Which of these 12 crystals of two elements has a density of 3.76 g/cm³, within 0.50 g/cm³? We find out by calculating one candidate after another with PBE in CP2K 2026.2. Each candidate with its mean atomic mass, which we already have:

| candidate | structure | mean atomic mass (u) |
|---|---|---|
| Al3Ag | Cmmm | 47.2 |
| CuIr | P4/mmm | 127.9 |
| TaW2 | Fmmm | 182.9 |
| HfCo | CsCl type | 118.7 |
| GaAs | NiAs type | 72.3 |
| MgO | zinc blende | 20.2 |
| SnO2 | P6_3/mmc | 50.2 |
| Mg3In | Cu3Au type | 46.9 |
| PbS2 | I4/mcm | 90.4 |
| NbMo2 | P-3m1 | 94.9 |
| CrSi2 | fluorite | 36.1 |
| ZrC | P6_3/mmc | 51.6 |

Earlier results for crystals of two elements show that those with a higher mean atomic mass mostly have a higher density. That guides the choice here. Starting with ZrC, we get a density of 5.51 g/cm³. Since that is too high, we pick a crystal with a lower mean atomic mass, namely CrSi2 at 36.1 u. It gives 3.89 g/cm³. CrSi2: 3.89 g/cm³, on target. In total, two runs.